Goal: an in-plane stress of 1.85 GPa (tolerance 0.40 GPa) for HfNiSiGe (Pm), by adjusting the biaxial strain in the (001) plane. Method: PET-OMat-S in UPET. Only the settings -2.4, -1.2, +1.2 and +2.4 % are open to me for calculations.

The first run, at −2.4 %, gave −4.41 GPa.

The value so far is too low. Since more stretching needs more tensile stress, I moved to −1.2 %, which gave −2.02 GPa.

A straight line through the last two runs reaches the target at about +0.7 %. The nearest available setting is +1.2 %, which gave 1.74 GPa.

The result lies within the tolerance of the target, so no further runs are needed.